Search over biaxial strain in the (0001) plane for a prescribed minimum direct gap of AlGa2InS6 (R3)

The question addressed here is which biaxial strain in the (0001) plane gives AlGa2InS6 (R3) a minimum direct gap of 0.954 eV, with a tolerance of 0.010 eV. The answer is obtained from PBEsol calculations in SIESTA 5.4.2. Runs can be carried out at -1.2, 0, +1.2 and +2.4 % only.

At 0 %, the starting point, the calculation returns 1.112 eV. As the value is too high and its dependence on the setting is not yet known, the next run is made at +2.4 %, with the result 0.949 eV.

This result is within the tolerance, and the search ends after two runs. Interpolation between the calculated points places the exact value of 0.954 eV at approximately +2.33 %.